For 10 crystals of space group Immm that contain tin, the formation energy is computed one by one with PBE using VASP, until a value of -0.374 eV/atom within 0.050 eV/atom is found.

Earlier calculations have given the volume per atom for every candidate. These values are collected below.

```json
[
  {"candidate": "SnBi2Se3", "volume per atom (Å³)": 28.4},
  {"candidate": "Ge2SnSe3", "volume per atom (Å³)": 24.4},
  {"candidate": "La3Sn2N3O4", "volume per atom (Å³)": 14.9},
  {"candidate": "Ge3SnO8", "volume per atom (Å³)": 10.5},
  {"candidate": "Ho2ErMn4Sn4", "volume per atom (Å³)": 21.6},
  {"candidate": "Dy3Co6Sn5", "volume per atom (Å³)": 18.4},
  {"candidate": "Ge2SnTe3", "volume per atom (Å³)": 29.1},
  {"candidate": "Tm6Co2Sn", "volume per atom (Å³)": 24.0},
  {"candidate": "Ge2SnS3", "volume per atom (Å³)": 21.7},
  {"candidate": "SnPb2TeSe2", "volume per atom (Å³)": 30.8}
]
```

Among crystals of space group Immm that contain tin, those with a larger volume per atom have mostly been found to have a higher formation energy as well. The choice is guided accordingly.

A first calculation is made for Ge2SnSe3, giving -0.284 eV/atom. Too high a value calls for a smaller volume per atom, and Tm6Co2Sn, with 24.0 Å³, is calculated next, yielding -0.365 eV/atom. The search is ended here, since this crystal is the one sought. It was found after two runs.